Lattice parameter a of Si2SnC (Pmm2) as a function of pressure

The search determines the pressure at which the lattice parameter a of Si2SnC (Pmm2) reaches 4.061 Å to within 0.004 Å, using PBEsol calculations in VASP 6.6.1. The computed data cover only the settings 0, 1.5, 3 and 4.5 GPa.

The first run, at 0 GPa, gives 4.022 Å.

The next run uses 1.5 GPa and gives 4.048 Å. It lies on the only remaining side, because the first run, at an extreme setting, was too low.

Continuing in the same direction to 3 GPa gives 4.062 Å.

This is within the tolerance of the target, and the search ends.